The task was to set the biaxial strain in the (0001) plane so that ZnS (P6_3mc) had an in-plane stress of 1.16 GPa, within 0.20 GPa. Calculations with PET-OMAD-S in UPET 0.3.1 answered it. Runs were possible only at -1.6, -0.8, +0.8 and +1.6 %.

At +1.6 %, the first run gave 2.38 GPa.

We had a value that was too high. The physics was clear: more stretching needs more tensile stress. So +0.8 % came next. Its result was 1.22 GPa.

This lay within the tolerance of the target, so we stopped.